Locating a target formation energy within a set of crystals of three elements

To find a crystal among 12 crystals of three elements with a formation energy of -0.33 eV/atom (within 0.08 eV/atom), candidates were calculated one after another at the SevenNet-0 level using SevenNet.

The following table lists the mean atomic mass, already known, for each of the candidates.

```
candidate  structure  mean atomic mass (u)
Zn2CdS3       Cmc2_1                  56.6
TaBrO2        P4/mmm                  73.2
In7Sb2P5         R3m                  85.9
Hf5CN4          R-3m                  96.0
AlW2N3         P-6m2                  72.8
LiMnPd2      Heusler                  68.7
NiPtGe3         P3m1                  94.3
MgCuO2        Pmn2_1                  30.0
Mg3Zr2O7      Cmc2_1                  30.6
CsClO4         F-43m                  38.7
ZnPt3S6         Cmmm                  84.3
GaIn6Sb7         R3m                 115.1
```

For crystals of three elements, earlier results indicate that the formation energy is mostly higher where the mean atomic mass is higher. We use this to guide the choice. A first calculation for NiPtGe3 gives -0.24 eV/atom. As the result is too high, In7Sb2P5 was taken next because of its lower mean atomic mass, 85.9 u, and it gives -0.15 eV/atom. This result for In7Sb2P5 goes against the rule of thumb, moving away from the target, and so the mean atomic mass cannot be all that matters. With the result above the target, we turned to TaBrO2, whose mean atomic mass of 73.2 u is lower, and found -2.23 eV/atom. On a linear estimate from the two most recent results, the target corresponds to a mean atomic mass near 84.8 u. The closest remaining candidate is ZnPt3S6, at 84.3 u. Its result is -0.30 eV/atom. The search therefore ends with this crystal, which is the one that was sought.